Goal: find a crystal among 10 crystals of space group P4/mmm with a maximum zone-centre phonon frequency without LO shift of 515.26 cm⁻¹ ± 20.00 cm⁻¹. Each candidate gets its own SevenNet-0 run in SevenNet 0.13.0. From earlier calculations, the mean nearest-neighbour distance of each candidate is already known:

```
candidate,mean nearest-neighbour distance (Å)
La2AlBiO6,2.129
KLaSn2O6,2.208
Na2Mg3P2S,2.634
K2IBr,3.596
Cr5Ni4Pt,2.526
Al4Ni3Ag,2.513
SnPbBi2O6,2.350
KSrTi2O6,2.136
Ba2NbSnO6,2.253
K2TlAuI6,3.162
```

Among crystals of space group P4/mmm, a larger mean nearest-neighbour distance has mostly gone with a lower maximum zone-centre phonon frequency without LO shift in earlier results, so the search uses that as a guide.

The first run is for K2IBr: 125.05 cm⁻¹.

The result is below the target, so the next candidate should have a smaller mean nearest-neighbour distance. Cr5Ni4Pt has 2.526 Å and comes out at 324.98 cm⁻¹.

That's too low, so next is a crystal with a smaller mean nearest-neighbour distance: La2AlBiO6, at 2.129 Å. It gives 728.50 cm⁻¹.

The last two results, joined by a straight line, point to a mean nearest-neighbour distance of about 2.339 Å. Among the candidates left, SnPbBi2O6 is nearest, with 2.350 Å, and gives 505.07 cm⁻¹.

This crystal fits the target of 515.26 cm⁻¹. The search ends here.